**Search among point defects in crystals that contain oxygen for a target change in volume per atom**

Candidates: 9 point defects in crystals that contain oxygen. Wanted: a change in volume per atom of -1.2 %, allowing 0.1 %. Each is calculated in turn with PBEsol in VASP. Table of distances to the site's neighbours for the candidates, taken from earlier calculations:

```
candidate  crystal structure                      defect  mean distance to neighbours (Å)
La3FeO6                   R3                     16.7% N                           1.7738
KTaO3       cubic perovskite  Ti-doped, cell of 40 atoms                           1.9989
La2Zr2O7               Fd-3m  Ce-doped, cell of 44 atoms                           2.5174
Ba2TaSnO6             P4/mmm                     16.7% H                           2.1285
YCuO2                   R-3m  Pb-doped, cell of 28 atoms                           2.3383
MgFe2SnO6                 R3  Au-doped, cell of 40 atoms                           2.2279
GeSn3O8                 Pmmm  Ga-doped, cell of 24 atoms                           2.0188
Li8SnO6                  R-3                    12.5% Pb                           2.3451
Si3GeO8                 C2/m                     4.17% N                           1.8360
```

Guide for the search: among point defects in crystals that contain oxygen, the distance to the site's neighbours and the change in volume per atom have mostly risen together in earlier results, a larger distance to the site's neighbours going with a larger change in volume per atom.

Started with Au-doped MgFe2SnO6. Its change in volume per atom comes out at 1.8 %. Since the last result is too high, tried Ba2TaSnO6 with 16.7% H (a smaller distance to the site's neighbours, 2.1285 Å) and got 1.5 %. That is above the target. Moved to a smaller distance to the site's neighbours with Ga-doped GeSn3O8, at 2.0188 Å. Result: -1.8 %. Search finished after three runs with no match. On the present results and the search rule, the distance to the site's neighbours wanted lies between 2.0188 Å and 2.1285 Å. The untried candidates all fall outside that range. Of those calculated, Ga-doped GeSn3O8 came closest, at -1.8 %.